# Screening cobalt-doped crystals for a target change in volume per atom

The aim is to find, among 12 cobalt-doped crystals, a crystal whose change in volume per atom is within 0.05 % of -0.78 %. Each candidate is calculated in turn with EAM in LAMMPS.

Earlier calculations give the following values of distance to the site's neighbours for the candidates.

| candidate | crystal structure | defect | mean distance to neighbours (Å) |
|---|---|---|---|
| Ta | bcc | Co-doped, cell of 32 atoms | 2.7990 |
| ZrNi2 | cubic Laves | Co-doped, cell of 24 atoms | 2.4304 |
| ZrFe2 | cubic Laves | Co-doped, cell of 24 atoms | 2.4452 |
| FePd | R-3m | Co-doped, cell of 32 atoms | 2.6565 |
| Pd | fcc | Co-doped, cell of 27 atoms | 2.7208 |
| TiPt3 | Cu3Au type | Co-doped, cell of 32 atoms | 2.7522 |
| AlPt | P2_13 | Co-doped, cell of 64 atoms | 2.5995 |
| AuPt3 | Cu3Au type | Co-doped, cell of 32 atoms | 2.7333 |
| Cu | hcp | Co-doped, cell of 36 atoms | 2.5566 |
| Ni | fcc | Co-doped, cell of 27 atoms | 2.4907 |
| Al4CuPt3 | R3 | Co-doped, cell of 32 atoms | 2.5922 |
| FeNi6Pt | P4/mmm | Co-doped, cell of 32 atoms | 2.4986 |

The choice uses the trend found earlier for cobalt-doped crystals: a larger distance to the site's neighbours mostly comes with a smaller change in volume per atom. We start with Co-doped AlPt, whose change in volume per atom comes out as -0.40 %. Since the result is too high, we turn to a larger distance to the site's neighbours and take Co-doped Pd (2.7208 Å). It gives -0.77 %. It is thus the crystal sought, identified after two runs.